Target: an effective hole mass of 0.82 mₑ, within 0.10 mₑ, among 9 crystals of space group Cm. Method: PBE in SIESTA 5.4.2, one candidate per run.

The band gap of each candidate is known from earlier calculations and is listed in the table below.

```
candidate     band gap (eV)
TaVAl2O8              2.202
Mg2SiGeO6             3.043
ZrHf2SiO8             3.514
Al4GaIn2As6P          0.969
Ca2ZnCdO4             1.612
Si7Ge5                0.571
ZrWN2O2               1.246
YSc2Ga3N6             0.950
ZnCdGe2O4             1.062
```

Earlier results for crystals of space group Cm show that those with a larger band gap mostly have a larger effective hole mass. This guides the choice of the next candidate.

1. Mg2SiGeO6 is calculated first, and its effective hole mass is 3.02 mₑ.
2. The value is too high. We move to a smaller band gap and take ZrWN2O2 (1.246 eV), which gives 0.87 mₑ.

With this the search is complete. This crystal meets the target of 0.82 mₑ within the tolerance.